The task: find the biaxial strain in the (0001) plane that gives Au3Pt2 (R-3m) a density of 19.29 g/cm³, within 0.03 g/cm³. We use MACE-MPA-0 in MACE. Only the settings -2, -1, 0, +1 and +2 % are available for a run, and the search stays within them.

Starting at 0 %, we find 19.23 g/cm³.

The current result is too low. Since stretching a crystal usually lowers its density, the next run moves to -1 %, which gives 19.38 g/cm³. Neither -1 % nor 0 % reaches the target within the tolerance, although their results lie on either side of 19.29 g/cm³, and no setting exists between them. The search therefore reports 0 %, the closer of the two, with 19.23 g/cm³. Connecting the two results by a straight line gives about -0.4 % for the target.